### Search over pressure for a target lattice parameter a of BaTiO3 (cubic perovskite)

The lattice parameter a of BaTiO3 (cubic perovskite) should reach 3.886 Å within 0.005 Å. The pressure is varied to find the point. Method: PBEsol, program: GPAW 26.7.0. The choice is limited to 0, 4, 8, 12 and 16 GPa. Runs at other settings are not possible.

The first run is at 0 GPa. It gives 3.982 Å. The value so far is too high. It is known that pressure usually shortens the lattice parameters. So the next setting is 4 GPa. It gives 3.954 Å. Drawing a straight line through the two latest runs points to about 13.7 GPa. So the next run is at 12 GPa, which gives 3.905 Å. The last two points on a straight line give about 15.1 GPa for the target. The run goes to 16 GPa, the nearest option, and gives 3.884 Å. Target met: 16 GPa gives 3.884 Å. Runs made: four runs.